Target: band gap of 0.611 eV (tolerance 0.100 eV). Candidates: 11 crystals of three elements. Method: HSEsol, VASP, one candidate per run. Input structures: relaxed with PBEsol.

The candidates and their known mean atomic mass:

| candidate | structure | mean atomic mass (u) |
|---|---|---|
| GaInAs2 | P-4m2 | 83.6 |
| LuCuS2 | P3m1 | 75.7 |
| SiSn3O8 | Pmm2 | 42.7 |
| TiGeO4 | P-42_1m | 30.7 |
| AlInAs2 | P3m1 | 72.9 |
| Ga5As3P2 | R3m | 63.5 |
| GaAlP2 | R3m | 39.7 |
| ScGa3O6 | P-3m1 | 35.0 |
| LaScO3 | cubic perovskite | 46.4 |
| TiSi2C3 | P3m1 | 23.3 |
| Li3AsO4 | Pmn2_1 | 20.0 |

In earlier results for crystals of three elements, mean atomic mass and band gap mostly move in opposite directions: a higher mean atomic mass means a smaller band gap. This informs which candidate is tried.

The first candidate is LaScO3. Its band gap is 4.126 eV.

This is too high, so a crystal with a higher mean atomic mass is next: GaInAs2, with 83.6 u. It gives 0.610 eV.

This crystal fits the search, which ends after two runs.